### Si (diamond): matching a target lattice parameter a by adjusting the share of Si replaced by Ge

The question here is at which share of Si replaced by Ge the lattice parameter a of Si (diamond) reaches 5.6463 Å, within 0.0100 Å. We answer it with MACE-MPA-0 calculations in MACE. Runs can be done at 0, 25, 62.5, 87.5 and 100 %, but not at any setting in between or beyond.

A first calculation at 0 % yields 5.4674 Å.

The value from the first run, taken at one end of the settings, is too low. Settings on one side are all that is left to try. Next comes 25 %, giving 5.5238 Å.

A straight line through the last two runs reaches the target at about 79 %. The nearest available setting is 87.5 %, which gives 5.6784 Å.

From a straight line through the two latest results, the target should be reached at about 75 %. Running at 62.5 %, the nearest option, gives 5.6082 Å.

The target of 5.6463 Å sits between the results of two neighbouring settings, 62.5 % and 87.5 %, but neither result is close enough. 87.5 % is the nearer of the two, with 5.6784 Å. Joining the two results with a straight line gives an estimate of about 76 %.